## Selection from crystals of space group Imm2 that contain tin for a given maximum zone-centre phonon frequency without LO shift

9 crystals of space group Imm2 that contain tin are candidates. Target maximum zone-centre phonon frequency without LO shift: 492.62 cm⁻¹, within 6.00 cm⁻¹. Each is calculated in turn with PBEsol in GPAW.

Each candidate already has a calculated volume per atom, listed below.

```
candidate   volume per atom (Å³)
SiGe4Sn                    24.23
Li2SnTe3                   31.71
Si4GeSn                    22.66
Si3GeSn2                   24.91
Si5Sn                      22.10
Si2Ge3Sn                   23.50
Si2GeSnC2                  14.75
Si2Sn                      24.37
SnPb2TeSe2                 29.23
```

Among crystals of space group Imm2 that contain tin, a larger volume per atom has mostly gone with a lower maximum zone-centre phonon frequency without LO shift in earlier results. The choice follows this.

Si3GeSn2 first: 428.03 cm⁻¹. The result is too low, so Si4GeSn follows, its volume per atom smaller at 22.66 Å³. Result 458.53 cm⁻¹. Linear estimate from the last two results: volume per atom about 20.15 Å³. Closest remaining is Si5Sn, at 22.10 Å³, giving 496.74 cm⁻¹. This crystal lies within tolerance of the target, and the search is complete.